### Screening crystals of space group P3m1 by density

Among 11 crystals of space group P3m1, we look for one with a density of 15.338 g/cm³ ± 0.100 g/cm³. Candidates are calculated one by one with PBE in GPAW 26.7.0. Known beforehand is the mean atomic mass of every candidate:

```json
[
  {"candidate": "AlIn2B5N8", "mean atomic mass (u)": 26.4},
  {"candidate": "AlIn2BN4", "mean atomic mass (u)": 40.4},
  {"candidate": "GePb3C2", "mean atomic mass (u)": 119.7},
  {"candidate": "Si2Sn", "mean atomic mass (u)": 58.3},
  {"candidate": "AgPt", "mean atomic mass (u)": 151.5},
  {"candidate": "Si3PbC4", "mean atomic mass (u)": 42.4},
  {"candidate": "Zn2Cd3HgS6", "mean atomic mass (u)": 71.7},
  {"candidate": "Cd2TeS", "mean atomic mass (u)": 96.1},
  {"candidate": "YScAlN3", "mean atomic mass (u)": 33.8},
  {"candidate": "Ge5Sn7", "mean atomic mass (u)": 99.5},
  {"candidate": "Cd3HgSeS3", "mean atomic mass (u)": 89.1}
]
```

The choice uses a trend from earlier results for crystals of space group P3m1: where the mean atomic mass is higher, the density is mostly higher. First candidate: Ge5Sn7, with 5.321 g/cm³. The result is below the target. A higher mean atomic mass is needed, so AgPt (151.5 u) comes next and gives 15.297 g/cm³. With this result the target 15.338 g/cm³ is met, and this crystal is the answer.